**Target band gap for MnGeO3 (R-3): a scan over strain along [0001] under uniaxial stress**

We seek the strain along [0001] under uniaxial stress for which the band gap of MnGeO3 (R-3) equals 1.90 eV within 0.01 eV. The calculations are done with r2SCAN using VASP. Calculations could be carried out at -3.6, -2.4, -1.2 and 0 % and at no other settings.

We begin at 0 %. The result is 2.01 eV. Since the first setting lies at one end of the range, a result that is too high leaves only one side open. The search moves to −1.2 %. This run gives 1.96 eV. A straight line through the last two runs reaches the target at about −2.6 %. The nearest available setting is −2.4 %. It gives 1.90 eV. This value meets the target of 1.90 eV within the tolerance. The search is complete.